Problem: determine the biaxial strain in the (0001) plane that gives AlGa5As6 (R3) a density of 4.819 g/cm³ ± 0.010 g/cm³. Method: r2SCAN, as run in the unnamed plane-wave code. The setting can take only the values 0, +1.2, +2.4 and +3.6 %, and each run uses one of these.

The first run, at 0 %, gives 5.013 g/cm³.

The current value is too high, and stretching a crystal usually lowers its density. Accordingly, +1.2 % is chosen next. It gives 4.915 g/cm³.

A straight line through the last two runs reaches the target at about +2.4 %. The nearest available setting is +2.4 %, which gives 4.819 g/cm³.

The target is reached within the tolerance after three runs, and the search ends here.